The task is to find the biaxial strain in the (111) plane that brings the volume per atom of HgSe (zinc blende) to 28.59 Å³, within 0.08 Å³. Each run is a PBEsol calculation in CP2K. Runs are available only at -2.4, -1.2, 0, +1.2 and +2.4 %.

We begin at −1.2 %. The result is 29.01 Å³. So far the value is too high. We know that stretching a crystal usually gives it more volume. The search therefore moves to −2.4 %. The result is 28.63 Å³. That result is close enough to the target of 28.59 Å³. The search stops here.